Finding the pressure at which NaZnHCl2 (Pmmm) reaches a chosen lattice parameter a

For NaZnHCl2 (Pmmm), the question is what pressure gives a lattice parameter a of 3.285 Å, within 0.010 Å. Runs at different settings were calculated in Quantum ESPRESSO 7.5 with PBE. No settings other than 0, 5, 10, 15 and 20 GPa can be used in the calculations.

The search starts at 0 GPa, where the result is 3.457 Å. At this stage the value is too high. Since pressure usually shortens the lattice parameters, the search moved to 10 GPa, and the calculation there gave 3.279 Å. This is within the tolerance of the target, so the search ends here. Interpolation between the runs gives about 9.66 GPa as the setting for exactly 3.285 Å.